# Search among crystals with the antifluorite structure for a wanted maximum zone-centre phonon frequency without LO shift

Of 12 crystals with the antifluorite structure, which reaches a maximum zone-centre phonon frequency without LO shift of 175.7 cm⁻¹ (tolerance 9.0 cm⁻¹)? Each candidate is calculated in turn with PBE in Quantum ESPRESSO.

Known mean nearest-neighbour distance per candidate, taken from previous calculations:

| candidate | mean nearest-neighbour distance (Å) |
|---|---|
| Mg2Sb | 3.00 |
| K2Se | 3.34 |
| Li2S | 2.47 |
| K2S | 3.22 |
| Na2Se | 2.97 |
| Na2O | 2.43 |
| Mg2Si | 2.75 |
| In2Cd | 3.03 |
| Rb2Se | 3.51 |
| Na2Te | 3.18 |
| Li2Se | 2.60 |
| Na2S | 2.84 |

Earlier results for crystals with the antifluorite structure show that a larger mean nearest-neighbour distance mostly goes with a lower maximum zone-centre phonon frequency without LO shift. This guides the choice of the next candidate. Starting with Mg2Si, the maximum zone-centre phonon frequency without LO shift comes out as 273.4 cm⁻¹. A larger mean nearest-neighbour distance should lower the result. Candidate Na2Te (3.18 Å) gives 150.9 cm⁻¹. Linear estimate from the last two results: mean nearest-neighbour distance about 3.09 Å. Closest remaining candidate In2Cd (3.03 Å) gives 107.3 cm⁻¹. The result for In2Cd moved away from the target, against the rule of thumb. The mean nearest-neighbour distance is not all that counts. Since the value is below the target, Na2Se follows, with its smaller mean nearest-neighbour distance of 2.97 Å. It gives 169.8 cm⁻¹. This crystal meets the target within tolerance, found after four runs. End of search.